The strain normal to the plane of Ni3PtSiGe3 (Pm) was calculated with SIESTA at the PBE level for several values of the biaxial strain in the (001) plane, until a value of 0.7 % was reached within 0.2 %. Runs can be performed only at the settings -1.6, -0.8, +0.8 and +1.6 %, and no intermediate values are accessible.

The first calculation, performed at -1.6 %, yielded 1.7 %.

The value obtained so far was too high. Since a crystal that is stretched in a plane usually gets thinner across it, the search moved to -0.8 %, which gave 0.8 %.

This is within the tolerance, and the search was therefore ended.